Here, 12 crystals of space group Immm are candidates for a Young's modulus of 466.5 GPa, with a tolerance of 10.0 GPa. Their Young's moduli are calculated singly with PBEsol, run in VASP, until one fits.

For each candidate, the volume per atom is already known from previous calculations:

```
candidate  volume per atom (Å³)
HfTi4N5                   9.770
HfSiSn2O8                11.162
Sr2CuO3                  14.276
Sc4InN5                  11.478
Sr2PbO3                  17.259
YSc2N3                   12.257
AgW3                     15.939
Ca2MgPd2                 22.083
NiCu2                    10.957
Al8RuOs3                 13.758
VMo3                     14.723
HfTi2C3                  10.726
```

The choice of candidates is guided by a trend seen in earlier results for crystals of space group Immm, in which a larger volume per atom is mostly accompanied by a lower Young's modulus.

Beginning with HfTi2C3, the Young's modulus is found to be 443.3 GPa.

Too low, then. Moving to a smaller volume per atom leads to HfTi4N5 (9.770 Å³), for which the calculation returns 466.6 GPa.

This crystal is therefore the one sought, and the search ends here.